This experiment searches 15 crystals of four elements for a mean nearest-neighbour distance of 1.958 Å, with a tolerance of 0.030 Å. The mean nearest-neighbour distance of each candidate is obtained separately with MS2 in VASP. Already available for all candidates is the mean atomic mass, tabulated below.

```
candidate     structure  mean atomic mass (u)
AlGaSbAs     I2_12_12_1                  73.3
TiTaNbCo9          P4mm                  71.0
Al2B2PN3           Pmm2                  18.6
ScGeSbTe4          Cmme                 107.1
Y4BiAsO4           C2/m                  70.4
Y2Tl2S3O             Pm                  87.3
YSc3AlN5             Cm                  32.1
Al3Ga2AsN4         Imm2                  35.1
Cs2Y2S3O             Pm                  69.5
Al3Ga2Sb4As        Imm2                  78.2
Ti2WCN2            P3m1                  53.3
Sr2HfRuO6        P4/mmm                  55.1
KLiNb2O6             R3                  32.8
Cd4Te2SeS          P3m1                 102.0
NbWSiGe            Pmm2                  94.4
```

The choice is guided by earlier results for crystals of four elements: in most of them, a higher mean atomic mass is accompanied by a larger mean nearest-neighbour distance.

The search starts with Cd4Te2SeS, which gives 2.657 Å. Since the value lies above the target, Ti2WCN2 is chosen for its lower mean atomic mass of 53.3 u. Its result is 2.118 Å. On a linear estimate the target corresponds to a mean atomic mass of about 38.8 u. Among those left, Al3Ga2AsN4 lies closest with 35.1 u. Its result is 1.977 Å. The result matches the target of 1.958 Å, so this crystal is the one looked for, found after three runs.